For CdF2 (fluorite), runs with PBEsol in Quantum ESPRESSO search for the thickness of a film with (111) faces that brings the minimum direct gap to 3.448 eV, within 0.008 eV. At settings other than 6.2, 9.3, 12.5 and 15.6 Å, no runs can be done.

A first calculation at 9.3 Å returns 3.363 eV. Since the value is too low and a single run cannot tell the direction, 15.6 Å is tried next, giving 3.285 eV. That step went the wrong way, so 6.2 Å, on the other side, is next. It gives 3.449 eV. This falls within the tolerance, so the search for 3.448 eV ends with three runs.